### Finding the pressure that gives PbTiO3 (cubic perovskite) the wanted mean nearest-neighbour distance

Using PBE in Quantum ESPRESSO, we search for the pressure that gives PbTiO3 (cubic perovskite) a mean nearest-neighbour distance of 2.119 Å, within 0.003 Å. The settings available for the runs were 0, 4, 8 and 16 GPa, and no others.

Our first run is at 4 GPa, and it comes out at 2.132 Å.

The value so far is too high. Since pressure usually brings the atoms closer together, the next setting should lie on the side that corrects this, so we try 16 GPa, which gives 2.093 Å.

A straight line through the last two runs reaches the target at about 8.0 GPa. The nearest available setting is 8 GPa, which gives 2.118 Å.

The result is within the tolerance, so the search is complete after three runs in total.